My aim in this section is to find the share of Si replaced by Ga at which Si5Ge3 (Cmm2) attains a lattice parameter c of 5.577 Å, to within 0.002 Å. The calculations were done with PBE, using GPAW. The available data are limited to the settings 0, 2.5, 5 and 10 %.

A first calculation at 10 % yields 5.612 Å.

I began at one end of the range of settings, and the result there was too high. All remaining candidates lie on the opposite side, so the second run uses 5 %. It gives 5.594 Å.

A linear estimate from the last two results places the target near 0.3 %. I therefore ran at 0 %, the closest setting available, which gives 5.576 Å.

The result falls within the tolerance, and three runs were enough to reach it.